Searching crystals that contain phosphorus for one with a wanted density

The question was which of 12 crystals that contain phosphorus comes to a density of 4.7 g/cm³, within 0.2 g/cm³. I calculated the density one candidate at a time with LDA in SIESTA.

Below is a table of the candidates with their mean atomic mass, known in advance.

| candidate | mean atomic mass (u) |
|---|---|
| WP (Pnma) | 107.41 |
| AlIn2SbP2 (I-4m2) | 73.39 |
| CuPH4 (Cmmm) | 16.43 |
| ZrRuP (P-62m) | 74.42 |
| K4ZnP2 (R-3m) | 40.53 |
| InTlPN (R3m) | 91.05 |
| Ga4AsP3 (Amm2) | 55.84 |
| WMoP2Br2 (P-6m2) | 83.59 |
| Mg2SnPF3 (P4/mmm) | 36.47 |
| AlB5P6 (P-62m) | 22.24 |
| In4As3P (I-42m) | 89.38 |
| Li3PO4 (Pnma) | 14.47 |

For crystals that contain phosphorus, earlier results show the mean atomic mass and density mostly rise together: where the mean atomic mass is higher, the density is mostly higher as well. That guided the choice.

My first choice was K4ZnP2, and its density turned out to be 2.1 g/cm³. Since the result was below the target, I moved to AlIn2SbP2, with a higher mean atomic mass of 73.39 u, and got 4.7 g/cm³. This is therefore the crystal the search was meant to find, reached after two runs.